For Si7Ge3 (Cm), which biaxial strain in the (100) plane gives a mean nearest-neighbour distance of 2.3625 Å within 0.0020 Å? Calculations with Tersoff in LAMMPS 22 Jul 2025 answer this. The calculations cover -2, -1, 0, +1 and +2 %. No other settings are available.

Start at -2 %. Result: 2.3426 Å. The value so far is too low. Since stretching a crystal usually moves its atoms apart, the next setting is 0 %. It gives 2.3670 Å. The results at -2 % and 0 % bracket the target. We run at -1 %. Result: 2.3556 Å. The search ends without a match. -1 % and 0 % are neighbours, and their results bracket 2.3625 Å. Both miss the tolerance. The closest is 0 % at 2.3670 Å. Linear interpolation puts the target near -0.4 %.

The runs above are summarized in the table below, oldest first.

```json
[
  {"strain (%)": -2, "mean nearest-neighbour distance (Å)": 2.3426},
  {"strain (%)": 0, "mean nearest-neighbour distance (Å)": 2.3670},
  {"strain (%)": -1, "mean nearest-neighbour distance (Å)": 2.3556}
]
```